The goal is a minimum direct gap of 2.5 eV, within 0.1 eV. We test 8 crystals of space group P4/mmm one by one, using PBEsol0 in VASP. The structures come from an earlier relaxation with PBE. For each candidate, the known mean atomic mass is given below.

| candidate | mean atomic mass (u) |
|---|---|
| Ba2TiSnO6 | 54 |
| BaSrTi2O6 | 42 |
| BaSrZr2O6 | 50 |
| ScAlN2 | 25 |
| BaSrHf2O6 | 68 |
| YScN2 | 40 |
| ScInN2 | 47 |
| NaLaTi2O6 | 35 |

The choice follows a trend from earlier results for crystals of space group P4/mmm: where the mean atomic mass is higher, the minimum direct gap is mostly larger. The first candidate is YScN2. Its minimum direct gap comes out at 1.6 eV. Below the target, the search moves to a higher mean atomic mass and takes ScInN2 (47 u). This gives 2.4 eV. It meets the target within the tolerance. The search ends after two runs.